## Setting the biaxial strain in the (0001) plane to reach a chosen mean nearest-neighbour distance in Al3Ga2BN6 (P31m)

This section looks at the mean nearest-neighbour distance of Al3Ga2BN6 (P31m). We look for the biaxial strain in the (0001) plane where it equals 1.7804 Å, within 0.0020 Å. All runs use PET-OMAD-S in UPET. The runs are limited to -2, -1, 0, +1 and +2 %.

The first run is at 0 %. It gives 1.7709 Å.

The value so far is too low. We know that stretching a crystal usually moves its atoms apart. So the next run used +1 %. It gave 1.7792 Å. That is close enough to the target of 1.7804 Å. The search stops here.